## Looking among crystals of space group Pa-3 for one with the wanted mean nearest-neighbour distance

We want to find, among 14 crystals of space group Pa-3, one with a mean nearest-neighbour distance of 2.71 Å, give or take 0.04 Å. I calculate the mean nearest-neighbour distance with SCAN in VASP 6.6.1 for one candidate after the other.

The mean atomic mass of each candidate is already known and is listed below.

```
candidate,mean atomic mass (u)
CoP2,40
HgS2,88
SiO2,20
PdTe2,121
NiTe2,105
NiP2,40
OsSe2,116
HgSe2,120
AlHO2,15
SnO2,50
NbO2,42
AlAs,51
RuSe2,86
PtTe2,150
```

For crystals of space group Pa-3, earlier results suggest that the mean atomic mass and the mean nearest-neighbour distance mostly rise together: a higher mean atomic mass tends to mean a larger mean nearest-neighbour distance. I chose the candidates with this in mind.

The first calculation, for NbO2, gave 2.06 Å.

That is too low, so the next candidate has a higher mean atomic mass: OsSe2, with 116 u. It gave 2.47 Å.

Too low, so the search moved to a higher mean atomic mass. The next candidate, PtTe2 with 150 u, gave 2.70 Å.

Since that is close enough to 2.71 Å, this crystal is the one the search was meant to find, and the search ends after three runs.